### Identifying a crystal with a chosen band gap among crystals of space group P-62c

Using PBEsol in Quantum ESPRESSO, we calculate the band gap of 10 crystals of space group P-62c in sequence until one reaches 2.8 eV within 0.2 eV. The candidates and their mean nearest-neighbour distance, as obtained in earlier calculations, are:

```
candidate	mean nearest-neighbour distance (Å)
TiTaWN3	2.04
BaInBO3F2	1.84
BaGaBO3F2	1.77
BaAlGaO3F2	1.94
BaScBO3F2	1.80
BaAlBO3F2	1.73
Zr6SiSnB	2.73
Ca3Ag3As2P	2.75
W2MoN3	2.17
Ca3Ag3AsP2	2.73
```

Prior data on crystals of space group P-62c link a larger mean nearest-neighbour distance with a smaller band gap in most cases. This relation directs the search.

1. First, W2MoN3 is calculated, yielding 0.0 eV.
2. The value is too low. Next comes BaAlBO3F2, with a smaller mean nearest-neighbour distance of 1.73 Å, giving 6.3 eV.
3. From a straight line through the latest two points, the target corresponds to a mean nearest-neighbour distance of about 1.97 Å. We calculate BaAlGaO3F2 (1.94 Å), the closest match, and obtain 4.1 eV.
4. The last two results, joined by a straight line, point to a mean nearest-neighbour distance of roughly 2.06 Å. TiTaWN3, with 2.04 Å, is nearest among those left and returns 0.0 eV.

Outcome of the search: no match. The guiding rule and the data so far call for a mean nearest-neighbour distance between 1.94 Å and 2.04 Å. No untried candidate lies in this window. Across four runs, the closest value, 4.1 eV, was obtained for BaAlGaO3F2.